Searching among crystals of two elements for a chosen elastic constant C11

Which of 9 crystals of two elements has an elastic constant C11 of 146 GPa, within 10 GPa? To answer this, the elastic constant C11 of one candidate after another is calculated with LDA in CP2K.

The table below gives the volume per atom of each candidate, taken from earlier calculations.

| candidate | volume per atom (Å³) |
|---|---|
| LaPb3 (Cu3Au type) | 28.103 |
| Cu2O (Pn-3m) | 12.380 |
| CdS (zinc blende) | 24.407 |
| GaTe (P6_3/mmc) | 29.347 |
| CuI2 (P4_2/nmc) | 30.578 |
| Si5Pb (P3m1) | 21.948 |
| VN (rock salt) | 8.273 |
| YSn3 (Cu3Au type) | 24.293 |
| TiAs (rock salt) | 16.378 |

Earlier results for crystals of two elements show that those with a larger volume per atom mostly have a lower elastic constant C11. This trend guides the choice of the next candidate.

The first candidate is GaTe, and its elastic constant C11 comes out as 81 GPa. Since the last result is too low, LaPb3 is chosen next for its smaller volume per atom of 28.103 Å³. The calculation gives 81 GPa. The result lies below the target, so the next choice is CdS, with a smaller volume per atom of 24.407 Å³. This gives 78 GPa. The result for CdS moved away from the target, contrary to the rule of thumb, so the volume per atom is evidently not all that counts. The search continues. As the result falls short of the target, we turn to a crystal with a smaller volume per atom, namely Si5Pb (21.948 Å³), which yields 141 GPa. That value is close enough to the target of 146 GPa, so this crystal is the one sought.